Calculations with r2SCAN in VASP 6.6.1 are used to find the pressure at which AlRu (CsCl type) has a volume per atom of 13.140 Å³, within 0.020 Å³. Runs are restricted to 0, 2, 4 and 6 GPa.

The search is started at 0 GPa, where 13.270 Å³ is obtained. The value obtained so far is too high. Since pressure lowers the volume per atom, 4 GPa was run next, and 13.042 Å³ was obtained. A straight-line estimate through the last two points gives about 2.3 GPa. The nearest available setting is 2 GPa, and it yields 13.153 Å³. The result is close enough to 13.140 Å³, so the search is ended. In total, three runs were made.